Li6WSiTe8 (P-42m): finding the biaxial strain in the (001) plane that gives a chosen volume per atom

This section determines the biaxial strain in the (001) plane at which Li6WSiTe8 (P-42m) attains a volume per atom of 36.714 Å³, with a tolerance of 0.100 Å³. All runs use PET-MAD-S 1.6 in UPET. Calculations can be run only at the settings -1.6, -0.8, 0, +0.8 and +1.6 %.

Starting at 0 %, we obtain 35.964 Å³.

At this stage the value is too low. Because stretching a crystal usually gives it more volume, the search moves to +0.8 %. The result is 36.496 Å³.

The last step went the right way but not far enough. The next run, further on at +1.6 %, gives 37.046 Å³.

The results for +0.8 % and +1.6 % enclose the target of 36.714 Å³. These two settings are adjacent among those available. Neither is close enough to the target. The better of the pair is +0.8 %, at 36.496 Å³. A straight line through both results crosses the target at roughly +1.12 %.